Setting biaxial strain in the (001) plane to reach a chosen maximum zone-centre phonon frequency without LO shift in Si2Ge3Sn (Imm2)

For Si2Ge3Sn (Imm2), the question is which biaxial strain in the (001) plane yields a maximum zone-centre phonon frequency without LO shift of 400 cm⁻¹, within 2 cm⁻¹. The answer is sought through PBE calculations performed with CP2K. The runs were restricted to -2.4, -1.2, 0, +1.2 and +2.4 %, and no other settings can be evaluated.

Starting at 0 %, the value obtained is 385 cm⁻¹.

The first value lies below the target. To determine which way to proceed, a second calculation is made at +1.2 %, giving 378 cm⁻¹.

A linear estimate from the last two results places the target near -2.6 %. At -2.4 %, the closest setting available, the value is 399 cm⁻¹.

This lies within the tolerance, and the search ends here.